**Share of Se replaced by S as a means of setting the density of Ge2SnTe2Se (P3m1)**

The question addressed here is what share of Se replaced by S gives Ge2SnTe2Se (P3m1) a density of 5.540 g/cm³, allowing a deviation of 0.010 g/cm³. It is answered by calculations with PBE in VASP. Calculations are available only at 0, 25, 50, 75 and 100 %.

Starting at 25 %, the calculation returns 5.746 g/cm³.

As the value exceeds the target and the direction is not yet known, the next run is placed at 75 %. It gives 5.609 g/cm³.

The previous step approached the target without reaching it. A run further along, at 100 %, gives 5.543 g/cm³.

The tolerance is satisfied with this run, which concludes the search after three runs.